Finding the strain along [001] under uniaxial stress that gives SiGeO4 (I4_1md) a chosen uniaxial stress

This search looks for the strain along [001] under uniaxial stress that gives SiGeO4 (I4_1md) a uniaxial stress of -11.34 GPa, to within 1.00 GPa. Each run is a PBEsol calculation in the unnamed code. Runs can be made at -2, -1, +1 and +2 % only.

The first run is made at +2 %. The result is 9.47 GPa.

So far the value was too high. The search moved to +1 % because more stretching needs more tensile stress. This run gave 4.90 GPa.

A straight line through the last two runs reaches the target at about -2.6 %. The nearest available setting is -2 %. It gives -10.85 GPa.

This is close enough to the target. The search took three runs in all.